This protocol describes a search through 13 films with (110) faces for an ionisation energy of 5.885 eV, within 0.100 eV. The candidates are calculated one by one with GPAW at the HSE06@PBE level. Structural relaxation was done beforehand, with PBE. The following table gives, for each candidate, the band gap as found in earlier calculations.

| candidate | crystal structure | film | band gap (eV) |
|---|---|---|---|
| NaC(110) | I4_1/acd | 12.0 Å | 4.4 |
| SiSn(110) | zinc blende | 8.6 Å, H-capped | 1.8 |
| SiSnC2(110) | I-42d | 10.1 Å | 1.2 |
| LiI(110) | – | 11 Å, I at the surface | 4.5 |
| Li5H2I3(110) | – | 11 Å, H at the surface | 3.5 |
| Zn2CdO3(110) | – | 10 Å, Cd at the surface | 1.8 |
| RbAu(110) | CsCl type | 17.8 Å | 1.0 |
| Si(110) | diamond | 11.6 Å, H-capped | 1.6 |
| Al2Ga2PN3(110) | Fmm2 | 11.9 Å | 1.7 |
| LiGaS2(110) | I-42d | 10.0 Å | 3.8 |
| CaMgGe(110) | half-Heusler | 4.8 Å | 0.9 |
| InP(110) | zinc blende | 12.6 Å | 1.6 |
| MgGeP2(110) | I-42d | 8.2 Å | 1.8 |

Previous results for films with (110) faces suggest a rule we can use here: a larger band gap mostly comes with a higher ionisation energy. We pick candidates accordingly.

Run 1: Si(110), which gives 5.036 eV. The result is below the target. We therefore choose a candidate with a larger band gap, namely SiSn(110) (1.8 eV), and obtain 4.926 eV. The result for SiSn(110) moved away from the target, against the rule of thumb. So the band gap is not all that counts. We continue the search. Since we are below the target, we move to a larger band gap. Li5H2I3(110), at 3.5 eV, gives 4.699 eV. Against expectation, the value for Li5H2I3(110) moved away from the target. We keep in mind that the band gap is only a rough guide and carry on. We are below the target and go to a larger band gap: the calculation for LiI(110), with a band gap of 4.5 eV, yields 6.413 eV. A straight line through the last two results puts the target at a band gap of about 4.2 eV. Of the remaining candidates, NaC(110) (4.4 eV) comes nearest. It gives 5.858 eV. This crystal is therefore the one we were looking for, and the search ends after five runs.